Screening of films that contain magnesium by ionisation energy

Among 13 films that contain magnesium, the aim is to find one whose ionisation energy equals 6.928 eV to within 0.090 eV. Candidates are calculated one after another with PBE0@PBE in GPAW. The structures were taken from an earlier relaxation with PBEsol. The band gap of the candidates, as obtained in earlier calculations, is summarised in the following table.

| candidate | crystal structure | film | band gap (eV) |
|---|---|---|---|
| Mg6Te5Se(10-10) | P-3m1 | 3.6 Å | 1.949 |
| Mg2CdO3(110) | I4/mmm | 8.9 Å | 3.607 |
| Mg2ZnO3(001) | I4/mmm | 12.7 Å | 4.781 |
| MgZnSeS(11-20) | P3m1 | 4.0 Å | 4.904 |
| Sr2MgH6(10-10) | P-3m1 | 4.7 Å | 2.644 |
| Mg2ZnGeO4(110) | – | 8 Å, Ge at the surface | 3.678 |
| Sr2MgB2O6(100) | C2/m | 7.9 Å | 5.533 |
| MgTa2O6(001) | P4_2/mnm | 9.2 Å | 5.316 |
| MgZnO2(11-20) | R3m | 9.7 Å | 4.404 |
| MgSiN2(110) | I-42d | 8.1 Å | 4.564 |
| Mg3Zn2O5(001) | Immm | 15.0 Å | 3.768 |
| MgCdS2(11-20) | P3m1 | 6.1 Å | 4.288 |
| CsMgCl3(10-10) | P6_3/mmc | 12.5 Å | 7.157 |

Among films that contain magnesium, a larger band gap mostly goes with a higher ionisation energy, according to earlier results. The search makes use of this.

Starting with Sr2MgH6(10-10), the ionisation energy is found to be 3.464 eV. This result is too low, so the next candidate has a larger band gap: Sr2MgB2O6(100), with 5.533 eV. It gives 6.156 eV. To raise the value, the next candidate is CsMgCl3(10-10), with a larger band gap of 7.157 eV. Its result is 7.636 eV. The search ends without a match. According to the results obtained and the rule guiding the search, the wanted crystal should have a band gap between 5.533 eV and 7.157 eV, yet no candidate still untried falls in this range. The nearest value, 7.636 eV, belongs to CsMgCl3(10-10).